Our question concerns Rb2Se3 (Cmc2_1): what share of Rb replaced by Cs brings its volume per atom to 33.410 Å³, give or take 0.200 Å³? To find out, we run PBEsol calculations in ABINIT 10.8.3. Only 0, 25, 50, 75 and 100 % are available as settings for the runs, and any answer must be chosen from among them.

We begin with a run at 50 %, which gives 34.544 Å³.

The value lies above the target. Since one run does not show the direction, we try 75 % next, which gives 35.441 Å³.

A straight line through the last two runs reaches the target at about 18 %. The nearest available setting is 25 %, and it gives 33.347 Å³.

This meets the target of 33.410 Å³ within the tolerance, and the search is complete.